Among 11 crystals that contain rhenium, one with a Young's modulus of 249 GPa (within 6 GPa) is sought. Candidates are calculated one after the other with PET-OMat-S in UPET. Values of volume per atom known from earlier calculations are listed below for each candidate:

| candidate | volume per atom (Å³) |
|---|---|
| Pt9Re (P-6m2) | 15.61 |
| Ni4ReMo (C2/m) | 12.16 |
| FeRe3Si4 (R3) | 13.28 |
| GaAuRe2 (P4/mmm) | 15.31 |
| ReW2S6O3 (Cmmm) | 22.82 |
| Re2W5 (C2/m) | 15.87 |
| Mn3In2Re3C2 (Pmmm) | 13.58 |
| Co3Re (Imm2) | 11.68 |
| Cr3Pt2Re3 (Amm2) | 14.08 |
| TiReSnTe6 (Cm) | 32.09 |
| YRe2GeC (Cmcm) | 16.30 |

Since earlier results for crystals that contain rhenium show that a lower Young's modulus is mostly found together with a larger volume per atom, the candidates were chosen accordingly.

The search begins with GaAuRe2. Its Young's modulus comes out as 223 GPa. To bring the result up, FeRe3Si4 was tried, having a smaller volume per atom of 13.28 Å³. It gives 250 GPa. This crystal meets the tolerance and is the one that was looked for.